The aim here is to find the strain along [001] under uniaxial stress at which GaInAsP (Pmm2) has a volume per atom of 23.92 Å³, to within 0.01 Å³. The runs were done with PBEsol in Quantum ESPRESSO. Bear in mind that we can only look at -3.6, -2.4, -1.2 and 0 %, since those are the settings for which runs can be done here.

At -2.4 %, the starting point, the result is 23.75 Å³.

The value so far is too low. Since stretching a crystal usually gives it more volume, the next setting to try is 0 %, which gives 23.93 Å³.

That meets the target within the tolerance, which ends the search after two runs.

An interpolation between the runs puts the point where the value equals 23.92 Å³ at about -0.13 %.